### Which of the films that contain magnesium meets a target ionisation energy

Here the question is which of 11 films that contain magnesium reaches an ionisation energy of 5.471 eV, within 0.070 eV. We answer it by calculating one candidate after another with LDA in CP2K 2026.2. Before these calculations, the crystal structures had been relaxed with r2SCAN. The following table reports the band gap of each candidate as known from earlier calculations.

| candidate | crystal structure | film | band gap (eV) |
|---|---|---|---|
| MgCdS2(11-20) | R3m | 6.1 Å | 2.19 |
| MgZn2Se3(11-20) | P3m1 | 4.1 Å | 2.49 |
| Mg3Se2S(10-10) | P-3m1 | 6.6 Å | 0.65 |
| MgHgTe2(11-20) | R3m | 6.9 Å | 1.36 |
| MgSnAs2(110) | I-42d | 4.3 Å | 1.27 |
| MgCd3O4(010) | Amm2 | 8.6 Å | 0.72 |
| Mg2Ge(111) | antifluorite | 14.7 Å | 0.59 |
| MgInBr3(001) | Pnma | 22.7 Å | 2.00 |
| MgCdSe2(11-20) | R-3m | 7.9 Å | 0.39 |
| MgS(10-10) | P6_3mc | 3.5 Å | 1.00 |
| MgZn2Te3(11-20) | P3m1 | 6.5 Å | 1.81 |

The choice follows a trend from earlier results for films that contain magnesium: those with a larger band gap mostly have a higher ionisation energy.

The first candidate is MgCdSe2(11-20), and its ionisation energy is 5.221 eV. To raise the result, the next candidate is Mg2Ge(111), whose band gap of 0.59 eV is larger. It gives 3.304 eV. The result for Mg2Ge(111) moves away from the target, against the rule of thumb, so the band gap is not all that matters. The search goes on. Since the value is too low, the search moves to MgZn2Se3(11-20), whose band gap is larger at 2.49 eV. Its result is 6.056 eV. The linear estimate from the two latest results points to a band gap near 2.09 eV. The closest remaining candidate is MgInBr3(001), at 2.00 eV, which yields 6.079 eV. The calculation for MgInBr3(001) departs from the target instead of approaching it. Other factors besides the band gap clearly play a part, and the search proceeds. Since the value is too high, the search moves to MgHgTe2(11-20), whose band gap is smaller at 1.36 eV. Its result is 5.449 eV. This crystal fits the target of 5.471 eV, and the search concludes after five runs in total.